**Finding the strain along [0001] under uniaxial stress at which NaLiBrCl (R3m) reaches a given minimum direct gap**

In this exercise we look for the strain along [0001] under uniaxial stress at which NaLiBrCl (R3m) has a minimum direct gap of 5.319 eV, within 0.006 eV. The calculations are done with MS2 in GPAW. Before these calculations, the structures were relaxed with PBE, a different method. The setting cannot be varied freely here, because results can be obtained at -2.25, -1.5, -0.75 and 0 % and at no other values.

At 0 %, the starting point, the result is 5.239 eV. The first run sat at the very edge of the available settings, and its value came out too low. That leaves only one direction in which to move, so the next run uses -0.75 %. The result is 5.280 eV. Drawing a straight line through the last two results, we expect the target near -1.46 %. We therefore run at -1.5 %, the closest setting available, and obtain 5.322 eV. That is close enough to 5.319 eV to meet the tolerance, and the search is therefore finished.

For reference, every run from this exercise is collected in the following table in the order it was carried out.

| strain (%) | minimum direct gap (eV) |
|---|---|
| 0 | 5.239 |
| -0.75 | 5.280 |
| -1.5 | 5.322 |